Among 11 crystals that contain vanadium, one is sought whose formation energy lies within 0.0700 eV/atom of -1.5758 eV/atom. The formation energy is obtained candidate by candidate from PBEsol calculations in GPAW 26.7.0.

The mean atomic mass of each candidate is already known and is listed below.

| candidate | structure | mean atomic mass (u) |
|---|---|---|
| TiVO3 | cubic perovskite | 29 |
| TaVSi2 | Pmmm | 72 |
| HfVSiGe | Pmm2 | 83 |
| HfV | WC type | 115 |
| VMnO3 | R32 | 31 |
| TiTa2VC4 | Pmmm | 64 |
| VSbTe4 | Pmn2_1 | 114 |
| HfTiV2Si4 | Pmmm | 55 |
| TiNbV2Se8 | Cmm2 | 73 |
| VRuO4 | P2_1/c | 36 |
| Zr7VN8 | P-3m1 | 50 |

For crystals that contain vanadium, earlier calculations indicate that the formation energy is mostly higher where the mean atomic mass is higher. The selection of candidates follows this trend. Zr7VN8 is taken first. Its formation energy is -1.4951 eV/atom. The value lies above the target, so VMnO3, whose mean atomic mass of 31 u is lower, is calculated next, giving -1.9228 eV/atom. The value lies below the target, so VRuO4, whose mean atomic mass of 36 u is higher, is calculated next, giving -1.5787 eV/atom. As the value meets the target of -1.5758 eV/atom within the tolerance, the search ends with this crystal.